The target is a mean nearest-neighbour distance of 2.810 Å for TaW6 (Fmmm), within 0.004 Å. To find the biaxial strain in the (010) plane that gives it, runs with GFN1-xTB in tblite 0.8.0 were made. Only the following settings are available for the runs: -2, -1, 0, +1 and +2 %.

Starting at 0 %, the calculation yields 2.773 Å. So far the value is too low. Since stretching a crystal usually moves its atoms apart, the next setting lies on the side that corrects this, and +1 % gives 2.795 Å.

According to a straight line through the last two runs, about +1.7 % should meet the target. The run at +2 %, the closest setting, gives 2.807 Å. With this, the search is complete after three runs.

In the table that follows, each run is given in the order in which it was performed.

```
strain (%)  mean nearest-neighbour distance (Å)
0                                         2.773
1                                         2.795
2                                         2.807
```